# Finding the share of Al replaced by In that gives YAl3 (Cu3Au type) the right Poisson's ratio

To settle which share of Al replaced by In yields a Poisson's ratio of 0.265 for YAl3 (Cu3Au type), within 0.006, a series of PET-MAD-S 1.6 calculations was run in UPET. Because runs can only be performed at 0, 16.7, 66.7, 83.3 and 100 %, the question comes down to choosing among these settings.

The first run, at 0 %, gives 0.168.

Since the opening run was already at an extreme setting and fell short, the search could only move in one direction from there. It turned next to 66.7 %, which yields 0.242.

On a linear estimate, the target lies at about 87 %. The nearest setting that can be used is 83.3 %, and it gives 0.266.

That falls inside the tolerance, which brings the search to a close.